Finding the biaxial strain in the (001) plane that gives Cr3Ge (Pm-3n) the in-plane stress we want

At which biaxial strain in the (001) plane does Cr3Ge (Pm-3n) reach an in-plane stress of −10.3 GPa, within 1.0 GPa? We answer that by running PBE calculations in VASP. The runs are limited to -2, -1, +1 and +2 %, with nothing in between.

Our first run is at −1 %, and it comes out at −5.1 GPa.

So far the result is too high. The physics helps here: more stretching needs more tensile stress. Following that, we pick −2 %, which comes out at −10.7 GPa.

That lands inside the tolerance around the target of −10.3 GPa, so we stop.

For the record, interpolation between the runs puts exactly −10.3 GPa at about −1.93 %.